Controlling the minimum direct gap of Li2O (antifluorite) through the strain along [111] under uniaxial stress

Which strain along [111] under uniaxial stress brings the minimum direct gap of Li2O (antifluorite) to 6.002 eV, within 0.020 eV, was established by successive r2SCAN calculations with Quantum ESPRESSO 7.5. The atomic positions and cell shapes had been optimized beforehand with PBEsol. Only the settings 0, +1.5, +3 and +4.5 % can be examined, as the runs are restricted to these values.

The value obtained at 0 %, the starting point, is 6.101 eV.
With the first run placed at one end of the range of settings and its result too high, the remaining candidates all lay on one side, and the following run, at +1.5 %, gave 6.010 eV.
This is close enough to the target of 6.002 eV, and the search ended after two runs.